Looking for the strain along [010] under uniaxial stress that gives HfTa3O8 (Pmmm) the wanted volume per atom

We want the volume per atom of HfTa3O8 (Pmmm) at 11.76 Å³, within 0.01 Å³, and need the strain along [010] under uniaxial stress that gets us there. Method: PET-MAD-S 1.6, program: UPET. The available settings are limited to -4.5, -3, -1.5 and 0 %, and the answer must be sought among these.

At 0 % the first run comes out at 11.85 Å³. With the value too high and knowing that stretching a crystal usually gives it more volume, we step over to −1.5 %. That run gives 11.75 Å³. That matches 11.76 Å³ within the tolerance. Search finished.